Determination of the share of Ni replaced by Li at which MnFeNi5Pt (P4/mmm) attains a specified lattice parameter c

The aim is a lattice parameter c of 7.048 Å (tolerance 0.008 Å) for MnFeNi5Pt (P4/mmm), to be reached by adjusting the share of Ni replaced by Li. All runs are carried out with VASP at the PBEsol level. Only the settings 0, 5, 10 and 20 % can be used for runs.

Starting at 5 %, the calculation yields 7.073 Å. Too high a value is obtained, and with one run alone the direction cannot be judged. A second run at 10 % gives 7.052 Å. Agreement with the target within the tolerance is reached, and the search is closed, two runs having been made.